**Finding the biaxial strain in the (001) plane that gives ZrN (rock salt) a chosen density**

Goal: find the biaxial strain in the (001) plane at which the density of ZrN (rock salt) equals 7.13 g/cm³ to within 0.02 g/cm³. Method: PBEsol calculations in the unnamed plane-wave code. Only the following settings can be used in a run: 0, +1.2, +2.4 and +3.6 %.

We start at +1.2 %. The result is 7.27 g/cm³. At this point the result is too high. It is known that stretching a crystal usually lowers its density. Applying this, the next setting is +3.6 %, and the run gives 7.00 g/cm³. The linear estimate from the last two runs is about +2.4 %. At +2.4 %, the nearest available setting, the result is 7.14 g/cm³. This is within the tolerance, so the search ends.